Screening crystals of space group P4/mmm for a chosen effective electron mass

Calculations with r2SCAN in VASP, one candidate at a time, are to find which of 11 crystals of space group P4/mmm has an effective electron mass of 0.509 mₑ within 0.020 mₑ.

The minimum direct gap of each candidate, known from earlier calculations, is listed below.

```
candidate    minimum direct gap (eV)
Ba2SrTi3O9                       2.4
MoTe3O12                         0.7
BaHfSO2                          2.9
KLaSn2O6                         2.8
Ba2SrHf3O9                       4.5
Ba2SrZr3O9                       4.0
Cs2ZnPbBr6                       2.4
ZrGe2SnO6                        1.9
Ba4Hf5PbO15                      4.0
CsSnIBr2                         0.5
NaMg4As2P                        1.6
```

The choice is guided by earlier results for crystals of space group P4/mmm, in which the effective electron mass is mostly larger where the minimum direct gap is larger. First, BaHfSO2 is calculated, giving 0.415 mₑ. This result is too low, so a crystal with a larger minimum direct gap is taken next: Ba2SrZr3O9, with a minimum direct gap of 4.0 eV. It gives 0.517 mₑ. With this value inside the tolerance, the search is complete after two runs.